The search covers 10 crystals that contain indium, with the aim of finding a maximum zone-centre phonon frequency without LO shift of 436.9 cm⁻¹ (tolerance 20.0 cm⁻¹). Candidates were calculated one after another with LDA in VASP.

The volume per atom of each candidate, taken from earlier calculations, is listed below.

| candidate | structure | volume per atom (Å³) |
|---|---|---|
| In3BN4 | Cm | 12.524 |
| InN | rock salt | 12.267 |
| Al2InBP4 | Pm | 18.677 |
| Cs2InBiF6 | Fm-3m | 21.031 |
| In2SbAs | P-4m2 | 30.537 |
| Ga4InN5 | R3m | 11.860 |
| GaInCu2O4 | P2/m | 11.908 |
| YIn3 | Cu3Au type | 23.007 |
| GaIn3Te4 | I422 | 28.572 |
| In4Sb2AsP | I-4 | 29.660 |

For crystals that contain indium, earlier results indicate that the maximum zone-centre phonon frequency without LO shift tends to be lower when the volume per atom is larger. This was used to select the next candidate.

The calculation for In3BN4, taken first, yields 894.9 cm⁻¹. Since the value exceeds the target, GaIn3Te4 was taken next because of its larger volume per atom of 28.572 Å³. The result is 187.4 cm⁻¹. A straight line through the last two points reaches the target at a volume per atom of about 22.913 Å³. Among the candidates not yet calculated, YIn3 (23.007 Å³) is closest and yields 171.7 cm⁻¹. Contrary to the expected trend, the result for YIn3 is further from the target. The volume per atom is therefore not all that counts. Further candidates were calculated. To raise the result, a candidate with a smaller volume per atom was selected: Al2InBP4, with 18.677 Å³. It gives 645.5 cm⁻¹. A straight line through the last two results puts the target at a volume per atom of about 20.583 Å³. Of the remaining candidates, Cs2InBiF6 (21.031 Å³) comes nearest and gives 429.9 cm⁻¹. The result matches the target of 436.9 cm⁻¹ within the tolerance, so this is the crystal sought.